Which of 10 crystals of space group P-6m2 has a shear modulus of 41 GPa, within 4 GPa? To find out, we calculate the shear modulus for one candidate after another with MACE-MPA-0 in MACE 0.3.16.

The table below collects the volume per atom for every candidate, taken from earlier calculations.

```
candidate    volume per atom (Å³)
AlGaMo4C2                    13.3
NbCo6W                       11.9
Ni2SbAs                      16.2
IrRu7                        13.9
CrMoP2                       13.5
ScZrAg6                      18.8
LuY3Zr4Hf8                   24.5
Zn4Bi3Sb                     24.7
TaCrC2                       11.6
Ti12In2TlSn                  18.1
```

The choice is guided by a pattern seen in earlier results for crystals of space group P-6m2: a larger volume per atom mostly comes with a lower shear modulus. The first candidate is Zn4Bi3Sb, and its shear modulus comes out as 9 GPa. Below target. A candidate with a smaller volume per atom is taken: LuY3Zr4Hf8, volume per atom = 24.5 Å³, giving 39 GPa. This crystal meets the tolerance, and the search closes after two runs.